In this part I wanted to find out at which biaxial strain in the (11-20) plane the density of Cu (hcp) reaches 9.050 g/cm³, within 0.020 g/cm³. To answer this I ran calculations with ADP in LAMMPS. Runs were possible only at -2.4, -1.2, 0, +1.2 and +2.4 %, so I had to choose from these values.

The first calculation was at +1.2 %, and the result was 8.847 g/cm³.
Because stretching a crystal usually lowers its density, and my value was too low, I tried 0 % next and obtained 8.961 g/cm³.
A linear estimate from the last two runs put the target at about -0.9 %. I could not use that value exactly, so I ran -1.2 % instead and obtained 9.063 g/cm³.
Because this result is within the tolerance of the target, I did not need any further runs.